Finding the biaxial strain in the (11-20) plane that gives HfMoN2 (P-6m2) the wanted Fermi velocity

The goal is a Fermi velocity of 2.92 ×10⁵ m/s for HfMoN2 (P-6m2), within 0.01 ×10⁵ m/s. We change the biaxial strain in the (11-20) plane and calculate the Fermi velocity with PBEsol, using VASP 6.6.1. You can run the calculation at 0, +0.5, +1 and +1.5 %, but at no other setting.

At +0.5 %, the first run gives 2.85 ×10⁵ m/s. This falls short of the target. One point is not enough to choose a direction. At 0 % we get 2.92 ×10⁵ m/s. This is within the tolerance, so the search ends.